A search over the strain along [010] under uniaxial stress for the minimum direct gap of Si2GeN4 (Cc)

The minimum direct gap of Si2GeN4 (Cc) depends on the strain along [010] under uniaxial stress, and the task is to find the setting at which it equals 3.261 eV within 0.010 eV. All calculations use PBE in VASP. Only the settings -0.5, 0, +0.5 and +1 % are available for the runs.

As a starting point, a run at +1 % yields 3.232 eV. With the first run at an extreme setting and its value too low, all remaining choices lay on one side. Of these, 0 % was taken next. Its result was 3.322 eV. A straight line through the last two results reaches the target at about +0.68 %. The nearest available setting is +0.5 %, which gives 3.280 eV. The target of 3.261 eV lies between the results for +0.5 % and +1 %, which are neighbouring settings, yet neither result falls within the tolerance. The closest is +0.5 %, with 3.280 eV. A straight line between the two results reaches the target at about +0.70 %.